**Finding the pressure that gives ZrWO5 (Pmm2) a chosen band gap**

The band gap of ZrWO5 (Pmm2) should come to 0.92 eV, within 0.02 eV. The question is which pressure achieves this. Runs with TPSS in VASP are used to find out. The crystal structures were relaxed beforehand with PBE. Settings are fixed in advance. They are 0, 5, 10 and 20 GPa, and runs are possible at these only.

The search starts at 0 GPa. The result is 1.23 eV. The first run used the setting at one end of the range. Its value was too high. Only settings on one side remain. The next run uses 5 GPa. It gives 0.97 eV. The target is still ahead in the same direction. The next setting is 10 GPa. It yields 0.92 eV. That is close enough to 0.92 eV. No further runs are needed.